The task is to find, among 14 crystals that contain silicon, one whose band gap is 1.8 eV within 0.1 eV. The band gap comes from GFN1-xTB calculations in tblite, run for one candidate at a time. Before these calculations, the structures had been relaxed with PBE. The table below gives the known mean atomic mass of each candidate.

```
candidate	structure	mean atomic mass (u)
HfSi4C5	R3m	35
Si5Ge2C5	Cm	29
Si7Ge9	P3m1	53
Si7SnC8	P3m1	26
Si6PbC7	R3m	33
Si6GeC7	I-4m2	23
Si9Pb	R3m	46
Si7Ge4C3	R3m	37
ZrSi6C7	R3m	25
Si7SnC8	Cm	26
ZrSi4C5	R3m	26
Si6SnC7	I-4m2	27
HfSi6C7	R3m	31
Si6GeC7	R3m	23
```

The choice follows a trend seen in earlier results for crystals that contain silicon: those with a higher mean atomic mass mostly have a smaller band gap.

For Si9Pb, the first candidate, the result is 0.0 eV.

To bring the value up, the next candidate has a lower mean atomic mass: Si6SnC7 (27 u). The result is 1.8 eV.

The value is acceptably close to 1.8 eV, which makes this crystal the answer.